The aim of this part of the work was to locate the share of Nb replaced by Zr for which the lattice parameter a of NbAs (I4_1md) equals 3.4449 Å within a tolerance of 0.0010 Å. The calculations were carried out with PET-OMAD-S in UPET. Since runs are possible only at 0, 5.56, 10 and 25 %, the answer is restricted to these values.

At 25 %, the initial run gives 3.4710 Å. With the first run at the edge of the range giving too high a value, the search could continue in one direction only, and the run at 5.56 % then gave 3.4503 Å.

The straight line defined by the last two results crosses the target at approximately 0.5 %, so the next run was made at 0 %, the nearest available setting. It yields 3.4451 Å. The result is thus within the tolerance, and the search concluded after three runs in total.

The following table reports each of these runs in turn, following the order in which they were performed.

| share replaced (%) | a (Å) |
|---|---|
| 25 | 3.4710 |
| 5.56 | 3.4503 |
| 0 | 3.4451 |